This section searches 10 crystals that contain cadmium for a formation energy of -0.815 eV/atom, with a tolerance of 0.020 eV/atom. The calculations use r2SCAN in GPAW and proceed candidate by candidate. We know the mean atomic mass of all candidates beforehand. It is given in the table.

```
candidate       structure  mean atomic mass (u)
ZnCd3Si2Ge2O12         P1                    40
ZnCd3TeSe2S          Amm2                    90
Zn3CdSe4            P-43m                    78
Cd4Hg2Se3S3          P3m1                    99
Zn2CdSe3             P3m1                    80
Cd4Te3Se             Amm2                   114
Mg2ZnCdSe2S2           Cm                    56
CdPb3Te2S2           Cmm2                   132
Zn2CdS3            Cmc2_1                    57
Cd5Hg3Te8              Pm                   137
```

Among crystals that contain cadmium, a higher mean atomic mass has mostly gone with a higher formation energy in earlier results. The search uses this to choose among the candidates. A first calculation for Zn2CdSe3 gives a formation energy of -0.793 eV/atom. The result exceeds the target. We therefore turn to Zn3CdSe4, whose mean atomic mass of 78 u is lower. Its value is -0.815 eV/atom. This lies within the tolerance. This crystal is the one that was sought.